**Screening crystals that contain aluminium by minimum direct gap**

This exercise looks for a minimum direct gap of 5.0 eV, within 0.2 eV, among 11 crystals that contain aluminium. Candidates are run one after the other with LDA in Quantum ESPRESSO.

For each candidate the volume per atom is already known from previous calculations, as shown below.

| candidate | volume per atom (Å³) |
|---|---|
| LaAlH6 (R-3m) | 9.2 |
| La2ScAlO6 (C2/m) | 11.6 |
| Sc2AlIn3N6 (P31m) | 13.7 |
| ScAl2GaO6 (R3) | 9.3 |
| TaAlPb2O6 (P4/mmm) | 11.8 |
| YScAl2N4 (Pmm2) | 10.4 |
| AlB2N3 (P6_3mc) | 7.2 |
| AlBAsN (P3m1) | 12.1 |
| AlInO3 (R3m) | 10.6 |
| Al2BiSb (P-4m2) | 29.7 |
| Al2O3 (R-3) | 8.8 |

Among crystals that contain aluminium, a larger volume per atom has mostly gone with a smaller minimum direct gap in earlier results. The search uses this to choose candidates. We start with TaAlPb2O6 and obtain a minimum direct gap of 1.4 eV. Since the value is below the target, the next choice is AlB2N3, whose volume per atom is smaller at 7.2 Å³. The result is 5.0 eV. This is the crystal the search was looking for.